### Finding the share of Al replaced by Sn that gives Ta3Al5 (Pmmm) a chosen density of states near the Fermi level

For Ta3Al5 (Pmmm), we look for the share of Al replaced by Sn at which the density of states near the Fermi level comes to 0.504 states/eV per atom, within 0.005 states/eV per atom. Each run is a calculation with PBE in CP2K. Calculations are available only at the following settings: 0, 5, 10 and 20 %.

A first run at 20 % yields 0.574 states/eV per atom.

Since the first run already sat at one end of the range of settings and its value was too high, the remaining candidates all lie on one side of it. Of these, 10 % comes next, and it gives 0.518 states/eV per atom.

The change was in the right direction but not large enough. So we move further, to 5 %, which gives 0.494 states/eV per atom.

Neither 5 % nor 10 % reaches 0.504 states/eV per atom within the tolerance, although the target lies between their results and no setting lies between them. We therefore report 5 %, with 0.494 states/eV per atom, as the closest. Linear interpolation suggests the target would be met at about 7.1 %.